We searched for the strain along [1-100] under uniaxial stress at which the transverse strain of Co (hcp) equals -0.364 % to within 0.050 %. All runs used PBEsol as implemented in the unnamed plane-wave code. The accessible settings are restricted to -2, -1, +1 and +2 %.

We started at -1 % and obtained 0.305 %. So far the result is too high. It is known that a crystal that is stretched in one direction usually shrinks across it. The search therefore moves to +1 %. There the value is -0.261 %.

The last run approached the target but did not reach it. The next run, further along at +2 %, yielded -0.533 %. No available setting meets the tolerance. The results for +1 % and +2 %, two adjacent settings, lie on either side of -0.364 %. The better of these is +1 %, giving -0.261 %. Interpolating linearly between them, the target would be reached at about +1.4 %.